Task: find the biaxial strain in the plane normal to [001] at which the pressure of Zr3Si2 (P4/mbm) reaches -4.9 GPa, within 0.5 GPa. Calculations with r2SCAN in the unnamed code answer this. Permitted settings for the runs are -1.28, -0.84, +3.35 and +4.79 %. Intermediate values are not available.

At -0.84 %, the result is 1.6 GPa.
Stretching a crystal lowers the pressure in it. As the value is too high, +3.35 % is the next setting to try. It gives -5.2 GPa.
This is close enough to -4.9 GPa. The search is complete.